**Choosing biaxial strain in the (001) plane to set the volume per atom of SrNb2C2 (P2/m)**

Using PET-OMat-S in UPET, I look for the biaxial strain in the (001) plane at which SrNb2C2 (P2/m) reaches a volume per atom of 17.1 Å³, within 0.1 Å³. The settings I can compute are limited to -3, -2, -1 and 0 %.

At -1 %, the result is 17.4 Å³. My current result is too high, and stretching a crystal usually gives it more volume. I therefore chose -2 % and obtained 17.1 Å³. This result lies within the tolerance of the target, and I stop after two runs.